The task is to tune the biaxial strain in the (0001) plane for ZrSiC2 (P6_3mc) until its volume per atom is 12.62 Å³, give or take 0.04 Å³. Each run is a PBEsol calculation in Quantum ESPRESSO. The setting is limited to a fixed set. It can take -3, -2, -1 and 0 %, and nothing in between.

At 0 %, the first run gives 13.12 Å³.

The value so far is too high. Since stretching a crystal usually gives it more volume, the next setting is -2 %. It gives 12.73 Å³.

The linear estimate from the last two runs is about -2.6 %. We take -3 %, the closest available setting. The result is 12.54 Å³.

The search ends without a match. The target of 12.62 Å³ falls between the results for -3 % and -2 %. These are neighbouring settings, but both miss the tolerance. We report -3 %, which gives 12.54 Å³. Linear interpolation puts the target near -2.6 %.